We looked for a crystal among 14 point defects in crystals that contain titanium whose defect formation energy is 5.5 eV, with a tolerance of 0.2 eV. Each candidate was calculated in turn with PBE in VASP. The table below lists the maximum shift of a host atom of each candidate, taken from earlier calculations.

| candidate | crystal structure | defect | max. shift of a host atom (Å) |
|---|---|---|---|
| Hf7TiC4N4 | Pmm2 | C vacancy (next to 4 Hf and 2 Ti), cell of 31 atoms | 0.17 |
| TiMoC | P3m1 | Mo-on-Ti antisite, cell of 27 atoms | 0.02 |
| TiO2 | P4_2/mnm | O vacancy, cell of 23 atoms | 0.39 |
| ZrTiN2 | R-3m | H interstitial, cell of 33 atoms | 0.13 |
| TiSi | Pnma | Si interstitial, cell of 33 atoms | 0.31 |
| TiFeO3 | R3c | O vacancy, cell of 39 atoms | 0.25 |
| TiTaSiC3 | Imm2 | C vacancy (next to 2 Si and 2 Ta), cell of 29 atoms | 0.17 |
| Ti3CN2 | P-3m1 | C-on-N antisite, cell of 24 atoms | 0.02 |
| TiSi5C6 | P3m1 | Si vacancy (site 1 of 5), cell of 47 atoms | 0.36 |
| Zr2HfTiSi8 | Cm | Ti-on-Zr antisite, cell of 24 atoms | 0.07 |
| TiNbRu2 | P4/mmm | Ti vacancy, cell of 31 atoms | 0.09 |
| Ti4Si3Ge | Fmmm | Ti vacancy (site 1 of 2), cell of 31 atoms | 0.18 |
| SrTiO3 | cubic perovskite | Sr-on-Ti antisite, cell of 35 atoms | 0.46 |
| Hf3TiO8 | I-42m | Ti interstitial, cell of 25 atoms | 0.23 |

To pick candidates, we used a trend from earlier results for point defects in crystals that contain titanium. There, a larger maximum shift of a host atom mostly comes with a higher defect formation energy.

1. The first candidate is the Si vacancy in TiSi5C6, and its defect formation energy comes out as 6.7 eV.
2. This is higher than we want, so we went to the Si interstitial in TiSi, whose maximum shift of a host atom of 0.31 Å is smaller. We get 5.4 eV.

Since this is within the tolerance of the target, we can stop here.